The search concerns TiSi (Pnma): which share of Ti replaced by V gives a lattice parameter b of 3.656 Å, within 0.002 Å? It is carried out with SevenNet-0 in SevenNet. Runs are restricted to the settings 0, 6.25, 12.5 and 25 %.

The search begins at 0 %, which gives 3.640 Å. An extreme setting was used first and produced a result below the target. Only one side of the range is left to search. 12.5 % gave 3.660 Å. The target lies between the results at 0 % and 12.5 %. Next, 6.25 % is run, between the two, giving 3.649 Å. No setting meets the target. The results for the neighbouring settings 6.25 % and 12.5 % bracket 3.656 Å, yet both fall outside the tolerance. 12.5 % comes closest, at 3.660 Å. A straight line between the two results reaches the target near 10.2 %.

A summary of every run is given below, in the order of execution.

| share replaced (%) | b (Å) |
|---|---|
| 0 | 3.640 |
| 12.5 | 3.660 |
| 6.25 | 3.649 |